# Screening crystals of space group I4/mmm that contain ruthenium for a chosen value of density of states near the Fermi level

Which of these 10 crystals of space group I4/mmm that contain ruthenium has a density of states near the Fermi level of 1.216 states/eV per atom, within 0.030 states/eV per atom? I answered this with PBE calculations in CP2K, one candidate after another.

Below are the candidates with their known mean atomic mass.

| candidate | mean atomic mass (u) |
|---|---|
| Pt2Ru3 | 139 |
| LaRu2Si2 | 79 |
| LaRu2Ge2 | 97 |
| Ta3NbRu4 | 130 |
| PtRu2 | 132 |
| Al3Ru2 | 57 |
| Pt4Ru | 176 |
| Ru2W | 129 |
| ZrRu2N3 | 56 |
| CaRu2Ge2 | 77 |

The choice is guided by earlier results for crystals of space group I4/mmm that contain ruthenium, where a higher mean atomic mass has mostly come with a higher density of states near the Fermi level.

The first run, on LaRu2Si2, gives 0.445 states/eV per atom.

The result is too low. Next is Pt2Ru3, whose mean atomic mass is higher at 139 u, and it gives 1.137 states/eV per atom.

That is too low, so I take a crystal with a higher mean atomic mass: Pt4Ru, with 176 u. It gives 1.236 states/eV per atom.

That matches the target of 1.216 states/eV per atom, so the search ends here after three runs.